We look for the thickness of a film with (10-10) faces at which LiGaS2 (P-3m1) has a band gap of 1.442 eV. A deviation of up to 0.010 eV is accepted. The calculations use PBE+D3(BJ) in GPAW. Before these calculations, the structures were relaxed with another method. That method was PBEsol. We can run calculations at the following settings only: 9.2, 12.2, 15.3 and 18.3 Å.

At 9.2 Å, the first run gives 1.633 eV. With the starting setting at the edge of what is available and its result above the target, the search can only proceed in one direction. It moves to 12.2 Å, where the calculation returns 1.524 eV. The last step went the right way but not far enough. The next run is at 15.3 Å, further on. It gives 1.459 eV. The change was in the right direction. It was too small. A run further on, at 18.3 Å, gives 1.435 eV. That meets the target of 1.442 eV. No further runs are needed.

The following table collects every run described so far. The rows follow the order of the calculations.

```
thickness (Å)  band gap (eV)
9.2                    1.633
12.2                   1.524
15.3                   1.459
18.3                   1.435
```